We ask what share of As replaced by N brings the mean nearest-neighbour distance of GaAs (zinc blende) to 2.232 Å, allowing a deviation of 0.030 Å. The answer is sought through calculations with MS-B86bl in VASP. The calculations, however, can be carried out only at the settings 0, 25, 50, 75 and 100 %, and the answer must therefore be sought among these values.

The search opens with a run at 75 %, which gives 2.066 Å. The value so far lies below the target, but one run alone does not reveal the direction in which to move, so a second is made at 100 %, giving 1.958 Å. A linear estimate from the last two results places the target at about 37 %, so the next run is made at 25 %, the closest setting available, and gives 2.215 Å. The value is within the tolerance, so the search stops at this point.